### Finding the biaxial strain in its plane at which InS (single layer) attains a chosen ionisation energy

At what biaxial strain in its plane does InS (single layer) reach an ionisation energy of 6.83 eV, within 0.01 eV? I addressed this with a series of HSE06 calculations in VASP. The crystal structures were relaxed beforehand with PBEsol. Calculations can be carried out only at the following settings: 0, +0.8, +1.6 and +2.4 %.

The first run, at 0 %, gave 6.95 eV. Starting from an extreme setting gave a value that was too high. With every remaining setting on one side, +0.8 % was tried next, and the result was 6.89 eV. A straight line through the last two runs reaches the target at about +1.60 %. The nearest available setting is +1.6 %, which gave 6.83 eV. This meets the target: at +1.6 % the value is 6.83 eV, reached after three runs.